For BaHf2PbO6 (P4/mmm), the question is which shear strain between [100] and [001] gives a band gap of 3.327 eV within 0.009 eV. It is answered with PBEsol calculations, run in VASP. For this question the available settings are 0, +1.8, +3.6 and +5.4 %. No other values can be computed.

The search starts at 0 %, with a result of 3.410 eV. The first run used a setting at one end of the available range, and its result was too high. Only settings on one side of it remain, so the next run uses +1.8 %, which gives 3.389 eV. The last step went the right way but not far enough, so the next run is at +3.6 %, further on. It gives 3.331 eV. This is within the tolerance of the target, so the search ends after three runs.

All runs from the preceding steps appear in the table below, kept in the order in which they were made.

| strain (%) | band gap (eV) |
|---|---|
| 0 | 3.410 |
| 1.8 | 3.389 |
| 3.6 | 3.331 |